### Looking for the right formation energy among crystals of space group I-42m

The question is which of 12 crystals of space group I-42m reaches a formation energy of -2.74 eV/atom, give or take 0.10 eV/atom. Each candidate gets its own r2SCAN calculation in GPAW. For guidance, this is the known mean atomic mass of each candidate:

\begin{tabular}{lr}
\hline
candidate & mean atomic mass (u) \\
\hline
Cu2HgSbS4 & 72.2 \\
ScTi2CuO6 & 30.0 \\
TiCu2HgS4 & 63.0 \\
ZrZnCu2Se4 & 74.9 \\
Hf2TiSnO8 & 54.3 \\
ZrNb2GeO8 & 39.8 \\
Re3P & 147.4 \\
CdCu2GeSe4 & 78.5 \\
NaCu2SbS4 & 50.0 \\
Cu2HgI4 & 119.3 \\
HfZnAu2S4 & 95.8 \\
Ca2GaCuTe4 & 90.5 \\
\hline
\end{tabular}

Earlier results for crystals of space group I-42m show that those with a higher mean atomic mass mostly have a higher formation energy. We can use that to guide the choice. Starting with TiCu2HgS4, the result is -0.74 eV/atom. Too high. Next is ScTi2CuO6, whose mean atomic mass is lower at 30.0 u, and it gives -2.77 eV/atom. We can stop here. ScTi2CuO6 has -2.77 eV/atom, which meets the target of -2.74 eV/atom, after two runs.